### Screening films with (100) faces that contain sulfur for a chosen ionisation energy

This search covers 11 films with (100) faces that contain sulfur. The target is an ionisation energy of 4.8 eV, within 0.1 eV, and each candidate gets its own PBEsol run in the unnamed plane-wave code. We already have the band gap of every candidate from earlier calculations. The table shows them.

| candidate | crystal structure | film | band gap (eV) |
|---|---|---|---|
| PbSbS2Br(100) | C2/m | 13.7 Å | 0.99 |
| Zr5Ti5S2O18(100) | – | 10 Å, S at the surface | 2.35 |
| Zn5TeSe2S2(100) | Imm2 | 4.0 Å | 1.84 |
| Cd3SeS2(100) | Imm2 | 6.3 Å | 1.65 |
| Al2In2S5O(100) | C2 | 4.5 Å | 0.72 |
| Ag3AsS4(100) | Pmn2_1 | 3.9 Å | 1.39 |
| GaInS2(100) | Pmn2_1 | 9.4 Å | 1.27 |
| CoSbS(100) | Pmn2_1 | 3.6 Å | 0.23 |
| Cu2GeSe2S(100) | Cmc2_1 | 17.3 Å | 0.30 |
| Cu2SiS3(100) | Cmc2_1 | 10.8 Å | 1.51 |
| Zn5Te2S3(100) | C2 | 4.5 Å | 2.14 |

Among films with (100) faces that contain sulfur, band gap and ionisation energy mostly rise together: a larger band gap tends to mean a higher ionisation energy. This guides our choice.

First candidate: GaInS2(100), with 5.8 eV.

The value is above the target. We move to a smaller band gap and try Cu2GeSe2S(100) (0.30 eV), which gives 4.8 eV.

This crystal is the one we were looking for.